I looked for the biaxial strain in the (0001) plane at which MoS2 (P6_3/mmc) has a minimum direct gap of 1.900 eV, allowing 0.020 eV either way, and used PBEsol in PySCF for every run. The structures used here had already been relaxed with PBE+D3(BJ). Runs can be done at -2, -1, 0, +1 and +2 % and at no other setting.

At 0 %, the first run gave 1.736 eV. The result lies below the target, but one run says nothing about the direction, so I added a run at -1 %. That gave 1.853 eV.

The value moved the right way, not far enough. At -2 %, further on, I got 1.976 eV. This search ended without a match. -2 % and -1 % are next to each other among the available settings, and their results enclose 1.900 eV, yet both fall outside the tolerance. I record -1 % as the closest, with 1.853 eV. Interpolating linearly between them puts the target at about -1.4 %.